For BaCa2F6 (P-3m1), the band gap depends on the thickness of a film with (10-10) faces. The aim is a band gap of 5.740 eV, within 0.010 eV. We calculate it with PBEsol in GPAW. Runs are possible at 3.5, 7, 10.5 and 14 Å, and at no other setting.

The search starts at 3.5 Å, which gives 5.910 eV.

The value from the first run is too high. That run used the outermost setting, so nothing lies further in that direction. We therefore turn to 10.5 Å, and obtain 5.739 eV. The run at 10.5 Å gives 5.739 eV, which meets the target of 5.740 eV. This required two runs.